The question for Zn5SeS4 (I-4m2) is at which biaxial strain in the (001) plane its strain normal to the plane reaches -2.863 %, within 0.300 %. We are answering it with PBEsol calculations in VASP 6.6.1. For now, the set of settings we can run is limited to -2.4, -1.2, +1.2 and +2.4 %.

First up is the run at -1.2 %, which gives 1.450 %.

So far the result is too high. Since a crystal that is stretched in a plane usually gets thinner across it, we moved to +1.2 % next, and that gave -1.466 %.

A straight line through the last two runs reaches the target at about +2.3 %. The nearest setting we can use is +2.4 %, which gives -2.977 %.

That result falls inside the tolerance, which completes the search.